Biaxial strain in the (10-10) plane and the density of Al2Ga6TeSe7 (P3m1)

The aim was to find the biaxial strain in the (10-10) plane at which the density of Al2Ga6TeSe7 (P3m1) reached 4.66 g/cm³, within 0.01 g/cm³. Each run was a PBE+D3(BJ) calculation in GPAW. The calculations could be set up only at the following settings: -1, -0.5, 0, +0.5 and +1 %.

The starting point was 0 %, where the value came out as 4.74 g/cm³. The last value was too high. The next setting, +0.5 %, was taken from the side indicated by the fact that stretching a crystal usually lowers its density, and the run gave 4.70 g/cm³. From the last two runs, a linear estimate placed the target near +1.00 %. The closest setting that could be used was +1 %, where the value was 4.66 g/cm³. This met the target within the tolerance. In all, three runs were made.